## Locating the thickness of a film with (11-20) faces at which GaN (wurtzite) reaches a target surface energy

Using the unnamed code with PBEsol, we locate the thickness of a film with (11-20) faces at which GaN (wurtzite) reaches a surface energy of 1.877 J/m² to within 0.003 J/m². The available settings are limited to 4.8, 8, 11.1 and 14.3 Å.

At 11.1 Å, the first calculation yields 1.872 J/m².

The value falls short of the target. To find the direction, we run a second calculation at 14.3 Å, which gives 1.871 J/m².

Reversing direction, we calculate at 8 Å and find 1.879 J/m².

This value is within the tolerance, which ends the search.